For CdSnO3 (R-3) we search for the thickness of a film with (0001) faces that gives a minimum direct gap of 1.73 eV within 0.03 eV. Each run is a PBE+D3 calculation in CP2K. Before these calculations, all structures had been relaxed with PBEsol. Calculations can be done at 5, 10, 15 and 20 Å, and at no other setting.

At 5 Å the result is 2.11 eV. The first run sat at one end of the available range and came out too high, so only settings on one side remain. The next run uses 15 Å and gives 1.53 eV.

One run at 5 Å and one at 15 Å enclose the target, so we try 10 Å between them. The result is 1.75 eV. This is within the tolerance, and the search is complete after three runs.

To keep the record complete, every run described above appears in the table below, earliest first.

| thickness (Å) | minimum direct gap (eV) |
|---|---|
| 5 | 2.11 |
| 15 | 1.53 |
| 10 | 1.75 |